Which of 13 crystals that contain tin has a band gap of 2.70 eV within 0.10 eV? Candidates are calculated one at a time with PBE in VASP. The crystal structures were relaxed beforehand with a different method, PBEsol.

For guidance, the already known mean atomic mass of the candidates is tabulated below.

```
candidate   structure  mean atomic mass (u)
ZrSnSe4          Cmmm                    88
Si2SnCO8         P3m1                    26
MnAu2SnS4       I-42m                    87
Mg2SnO4          Imma                    33
Sr2TiSnO6       Fm-3m                    44
SnSiO4         C222_1                    35
GeSn4Te4Se        R3m                   114
Si2Sn              Cm                    58
SiGe5Sn2        I-42m                    79
Ge3SnS4            Cm                    58
Si3Sn2             Cm                    64
Sr2VSnS6        P-3m1                    54
Li2CdSnS4      Pmn2_1                    47
```

For crystals that contain tin, earlier results show that those with a higher mean atomic mass mostly have a smaller band gap. The next candidate is chosen on this basis.

Candidate 1: SiGe5Sn2. Result: 0.00 eV.

The last value is too low. Moving to a lower mean atomic mass, the next candidate is Mg2SnO4, with 33 u. It gives 2.80 eV.

This crystal satisfies the requirement, so no further candidates are checked. Total: two runs.